We want to find the share of Ni replaced by Pd at which LaNi5 (P6/mmm) has a maximum atomic spin moment of 0.76 μB, give or take 0.02 μB. To do so, we run calculations with r2SCAN in VASP. Only the following settings can be computed: 0, 20, 60 and 80 %.

We begin at 0 %, which gives 0.43 μB.

The first run already used a setting at one end of the available range, and its result came out too low. That leaves only settings on one side to try, so the next run uses 60 %. It gives 0.67 μB.

Following a straight line through the latest two runs leads to roughly 82 %. At 80 %, the closest setting, the value is 0.77 μB.

This is close enough to the target of 0.76 μB, so the search stops after three runs.